## Target mean nearest-neighbour distance for Hf3Nb2O10 (I4/mmm): search over biaxial strain in the (001) plane

We search for the biaxial strain in the (001) plane that brings the mean nearest-neighbour distance of Hf3Nb2O10 (I4/mmm) to 2.1825 Å, allowing 0.0030 Å, using PET-MAD-S 1.6 in UPET. The setting can take the values -2.4, -1.2, 0, +1.2 and +2.4 %, and runs at intermediate settings are not possible.

The first run, at -1.2 %, gives 2.1549 Å. The current result is too low, and stretching a crystal usually moves its atoms apart. The search accordingly continues with 0 % and obtains 2.1686 Å. A straight line through the last two runs reaches the target at about +1.2 %. The nearest available setting is +1.2 %, which gives 2.1831 Å. With this, the target is met and the search is complete.

The table below lists all runs described above, in the order in which they were made.

| strain (%) | mean nearest-neighbour distance (Å) |
|---|---|
| -1.2 | 2.1549 |
| 0 | 2.1686 |
| 1.2 | 2.1831 |